**A search among films with (110) faces for a given electron affinity**

It is asked which of 11 films with (110) faces has an electron affinity of 3.567 eV, within 0.100 eV. The electron affinity is calculated with r2SCAN in GPAW for one candidate at a time.

Values of the band gap are available from earlier calculations for all candidates and are summarised in the following table.

| candidate | crystal structure | film | band gap (eV) |
|---|---|---|---|
| Li2S(110) | antifluorite | 6.0 Å | 3.65 |
| ZnSe(110) | zinc blende | 10.0 Å | 2.32 |
| HgSe(110) | zinc blende | 6.5 Å | 0.96 |
| CdGeP2(110) | I-42d | 4.0 Å | 1.43 |
| CuBr(110) | zinc blende | 10.1 Å | 1.35 |
| Ge(110) | Ia-3 | 9.8 Å, H-capped | 0.22 |
| MgTe(110) | rock salt | 16.7 Å | 0.95 |
| CdSe(110) | zinc blende | 4.3 Å | 2.25 |
| GaSb(110) | zinc blende | 13.0 Å | 0.68 |
| NaI(110) | rock salt | 9.1 Å | 3.99 |
| LiCl(110) | rock salt | 19.7 Å | 5.93 |

Earlier results for films with (110) faces show that those with a larger band gap mostly have a smaller electron affinity. This is used to guide the choice of candidates. For the first candidate, GaSb(110), the calculation gives 4.038 eV. This result is too high, so a crystal with a larger band gap is taken next: CuBr(110), with a band gap of 1.35 eV. It gives 3.879 eV. A straight line through the last two points meets the target at a band gap of about 2.66 eV. The candidate nearest to this among those left is ZnSe(110) (2.32 eV), which gives 3.625 eV. Since this value lies within the tolerance, the crystal is identified as the one that was sought, three runs having been made in all.